To find a crystal among 8 films with (311) faces whose surface energy is 3.02 J/m², within 0.06 J/m², we run MEAM calculations in LAMMPS for one candidate at a time.

Earlier calculations provide the mean nearest-neighbour distance of each candidate, and we list these values here.

```
candidate   crystal structure    film  mean nearest-neighbour distance (Å)
Ir(311)                   fcc   3.5 Å                                2.712
Co(311)                   fcc  13.8 Å                                2.451
CoCu2(311)           fluorite   8.2 Å                                2.426
Cu3Pt(311)         Cu3Au type   6.6 Å                                2.513
V(311)                    bcc   5.0 Å                                2.269
Fe3Pt(311)         Cu3Au type   4.4 Å                                2.518
NiCu2(311)           fluorite  11.4 Å                                2.359
AlNi3(311)         Cu3Au type   6.4 Å                                2.460
```

Earlier results help here. Among films with (311) faces, those whose mean nearest-neighbour distance is larger mostly have a surface energy that is higher, and this guides the choice. For Co(311), the first candidate, the result is 2.29 J/m². The result is too low. Following the rule of thumb, we pick Fe3Pt(311), which has a larger mean nearest-neighbour distance of 2.518 Å, and obtain 2.69 J/m². Being below the target, this points to a larger mean nearest-neighbour distance, so we try Ir(311) at 2.712 Å. It yields 3.03 J/m². This is the crystal we wanted, and the search ended after three runs.